Among 10 crystals that contain potassium, we look for one with a minimum direct gap of 4.462 eV within 0.100 eV, calculating the minimum direct gap with r2SCAN in VASP 6.6.1 for one candidate at a time. We start from the known mean atomic mass of the candidates, listed below.

| candidate | mean atomic mass (u) |
|---|---|
| KHf2BiS6 (P4/mmm) | 79.74 |
| KGeAsO (R3m) | 50.66 |
| K5NaS3 (P-62m) | 34.96 |
| KBaZrNbO6 (F-43m) | 45.66 |
| K3SbSe4 (R3c) | 69.37 |
| KLi2BN2 (I4/mmm) | 15.30 |
| K2Mg2SbP (P4mm) | 46.59 |
| K6TaNbSe8 (R3) | 71.26 |
| K3SiF7 (P4/mbm) | 25.31 |
| KSn2BiO6 (P4/mmm) | 58.15 |

Earlier results establish a rule that holds for crystals that contain potassium: as the mean atomic mass rises, the minimum direct gap mostly falls. This rule steers the search. We calculate K6TaNbSe8 first and obtain 2.177 eV. This is too low, so we turn to a crystal with a lower mean atomic mass: K2Mg2SbP, with 46.59 u, which gives 1.682 eV. The rule of thumb fails for K2Mg2SbP, whose result moves away from the target. Other factors besides the mean atomic mass play a part. To bring the result up, we take a crystal with a lower mean atomic mass, namely KLi2BN2 at 15.30 u. Its result is 4.403 eV. The result matches the target within the tolerance, which identifies this crystal as the one sought.